To find the strain along [100] under uniaxial stress for which the uniaxial stress of MnCoB2 (Pmn2_1) is 3.201 GPa (within 0.300 GPa), I ran a series of PET-OMat-S calculations in UPET 0.3.1. Only -1, -0.5, +0.5 and +1 % can be used as settings.

A first run at +0.5 % results in 1.625 GPa. At this point the result was too low. It is known that more stretching needs more tensile stress, so the next run used +1 % and gave 3.302 GPa. This falls within the tolerance, which ends the search after two runs.